We calculate the mean nearest-neighbour distance of 13 crystals of space group P-3m1 that contain oxygen one after another, with PBE in Quantum ESPRESSO 7.5, until one lands within 0.010 Å of 1.965 Å. Already known for each candidate is the mean atomic mass, listed here:

```
candidate,mean atomic mass (u)
V2In4O7,51.8
Y2O3,45.2
Hf2CO,96.2
In2O3,55.5
YAl2BiO6,44.8
K3Cr2AgO8,32.7
BaSrMn2O6,43.1
ScInCu2O4,43.9
LaYSc2O6,41.4
K3ScV2O8,28.0
K3Cr2CuO8,29.5
LaAl2BiO6,49.8
Li2ScInO4,29.7
```

Earlier results on crystals of space group P-3m1 that contain oxygen guide the selection. Where the mean atomic mass is higher, the mean nearest-neighbour distance is mostly larger as well. The candidate BaSrMn2O6 goes first and gives 2.090 Å. Since the value is too high, we choose K3ScV2O8, whose mean atomic mass is lower at 28.0 u. Its result is 1.963 Å. This crystal is the one the search looks for, and the search ends after two runs.